We want the strain along [0001] under uniaxial stress that brings the density of Ga2In2SbAs3 (R3m) to 5.561 g/cm³, give or take 0.004 g/cm³. Calculations with PBEsol, run in Quantum ESPRESSO, are used to find it. Only -1.5, -0.75, 0, +0.75 and +1.5 % are on offer as run settings.

We begin at 0 %, which gives 5.519 g/cm³.

−1.5 % was chosen next because stretching a crystal usually lowers its density and the last value was too low. It comes out at 5.561 g/cm³. Inside the tolerance, so no further runs are needed. Two runs in all.